# Finding the right strain along [100] under uniaxial stress for the volume per atom of MnFe5Ge2Sn2 (Cm)

At what strain along [100] under uniaxial stress does the volume per atom of MnFe5Ge2Sn2 (Cm) reach 15.233 Å³, within 0.010 Å³? Calculations with MACE-MPA-0 in MACE answer the question. The calculations could be run only at 0, +1, +2 and +3 %.

The first run, at 0 %, gives 15.076 Å³.
The result is too low. Basic physics says that stretching a crystal usually gives it more volume. This makes +2 % the sensible next setting. It returns 15.228 Å³.
It lies within the tolerance of the target. No further run is needed.